Search for the biaxial strain in the (010) plane that brings the in-plane stress of TiPtSi (Pnma) to 3.2 GPa, within 0.7 GPa, using PBEsol calculations in the unnamed code. Possible settings for the runs: -2, -1, +1 and +2 % only.

Run 1, at +2 %, gives 5.9 GPa. As the value is too high and more stretching needs more tensile stress, the search moves to +1 %. This gives 3.1 GPa. That meets the target of 3.2 GPa within tolerance. No further runs needed. Interpolated between runs: 3.2 GPa exactly at roughly +1.04 %.